I tried to determine the pressure at which Pb5SeS4 (I4/mmm) reaches a density of 8.43 g/cm³, allowing a deviation of 0.03 g/cm³. All runs were done with LDA in VASP. Only 0, 1.5, 3, 4.5 and 6 GPa could be used as settings in my runs.

I started at 0 GPa and got 8.07 g/cm³.

The value so far was too low. Since pressure raises the density, I moved to 1.5 GPa, which gave 8.26 g/cm³.

From a linear estimate based on the last two runs, the target should be at about 2.8 GPa. I ran the closest available setting, 3 GPa, and got 8.43 g/cm³.

Since this lies within the tolerance, I took it as the final result and stopped.